At which thickness of a film with (110) faces does InP (zinc blende) reach a band gap of 1.055 eV, to within 0.040 eV? This is settled by PBEsol calculations run in VASP. We can run at 4.2, 8.3, 12.5 and 16.6 Å, with nothing in between.

At 16.6 Å, the first calculation returns 0.966 eV.
Since the opening run already used the extreme setting and fell short, the search can only move one way from here. Running 12.5 Å next: 1.075 eV.
Close enough to 1.055 eV. Done after two runs.